Searching among crystals of space group Pm for a wanted formation energy

The task is to find, among 12 crystals of space group Pm, a crystal with a formation energy of −0.256 eV/atom, give or take 0.030 eV/atom. Calculations with PBE+D3(BJ), carried out in the unnamed code, are made for one candidate after another. We already have the mean atomic mass for all candidates, and it is listed below.

| candidate | mean atomic mass (u) |
|---|---|
| ZrSnSe2S2 | 72.0 |
| NbMo3Se8 | 84.4 |
| NbMo3Te8 | 116.8 |
| ZrW2MoTe8 | 131.3 |
| Bi4Te3Se3 | 145.6 |
| W2Mo2SeS7 | 71.9 |
| NbMo3S8 | 53.1 |
| Pt4Se3S5 | 98.1 |
| Hf2WMoSe3S5 | 86.2 |
| BiSbTe2Se | 133.0 |
| GaIn3S4 | 67.8 |
| Sc4Te3Se3 | 80.0 |

Earlier results for crystals of space group Pm show that those with a higher mean atomic mass mostly have a higher formation energy as well. This trend guides the choice of which candidate to try next. The search begins with Pt4Se3S5, which yields −0.430 eV/atom. The result falls short of the target. We therefore choose NbMo3Te8, with its higher mean atomic mass of 116.8 u, and the calculation gives −0.299 eV/atom. From the last two points, a straight line reaches the target at a mean atomic mass of about 122.9 u. We therefore calculate ZrW2MoTe8, whose mean atomic mass of 131.3 u is closest, and obtain −0.252 eV/atom. This is within the tolerance around the target of −0.256 eV/atom, so the crystal sought has been found.